Calculations with PBE in CP2K are used to locate the share of S replaced by Te at which the density of Li3NbS4 (P-43m) equals 2.3 g/cm³ to within 0.1 g/cm³. Runs are available only at 0, 25, 50, 75 and 100 %.

At 50 %, the starting point, the result is 2.8 g/cm³. This is too high, and one run does not show which way to go, so a second run is made at 75 %. It gives 3.2 g/cm³. A linear estimate from the last two runs puts the target near 19 %. The closest setting available is 25 %, and it yields 2.3 g/cm³. The value falls inside the tolerance, and the search ends here.